Among 12 crystals that contain aluminium, the one with a minimum direct gap of 3.2 eV, within 0.1 eV, is sought. The minimum direct gap is calculated for one candidate at a time, with r2SCAN in the unnamed code. Before these calculations, the structures had been relaxed with PBE.

The table below gives the known mean atomic mass of every candidate.

| candidate | mean atomic mass (u) |
|---|---|
| ScAlN2 (R-3m) | 24.99 |
| GaAlP2 (Cm) | 39.66 |
| GaAlN2 (Cm) | 31.18 |
| InAlN2 (P3m1) | 42.45 |
| AlIn2Sb3 (P3m1) | 103.65 |
| Al2O3 (R-3c) | 20.39 |
| AlInO3 (R3m) | 37.96 |
| GaAlSb2 (Cm) | 85.06 |
| Lu4NbAlO10 (Cc) | 61.23 |
| AlIn2N3 (P3m1) | 49.77 |
| Zn2Al3InO8 (Cm) | 32.47 |
| GaAlAs2 (Cm) | 61.64 |

Earlier results are available for crystals that contain aluminium. They show that those with a higher mean atomic mass mostly have a smaller minimum direct gap, and the candidates are chosen accordingly.

The first choice is Al2O3, with a result of 6.7 eV. The result is too high. A higher mean atomic mass is therefore sought. GaAlAs2 is chosen (61.64 u), and it gives 1.3 eV. The last two results are joined by a straight line. It meets the target near a mean atomic mass of 47.13 u. So AlIn2N3 is taken, at 49.77 u, and gives 0.5 eV. The result for AlIn2N3 moved away from the target. This goes against the rule of thumb. So the mean atomic mass is not all that counts. The search is continued. Since we fell short, the next choice is GaAlN2, with a lower mean atomic mass of 31.18 u. Its result is 3.2 eV. With this crystal, the search is complete after four runs.